**GaInSeS (single layer): control of the minimum direct gap by variation of the strain along the line at right angles to a shortest lattice vector under uniaxial stress**

The strain along the line at right angles to a shortest lattice vector under uniaxial stress at which the minimum direct gap of GaInSeS (single layer) reaches 2.016 eV, within 0.010 eV, is determined from calculations with HSE06@PBE in GPAW. Prior to these calculations, all structures had been relaxed with PBE. Runs can be carried out at 0, +1.2, +2.4 and +4.8 % and at no other settings.

At 0 %, a value of 2.124 eV is obtained.

Since the value at the extreme setting used first was too high, the search was continued on the only remaining side, with +2.4 %. A value of 2.009 eV was obtained.

This is within the tolerance of the target, 2.016 eV, and the search was ended after two runs.

An interpolation between the runs places the exact value of 2.016 eV at about +2.25 %.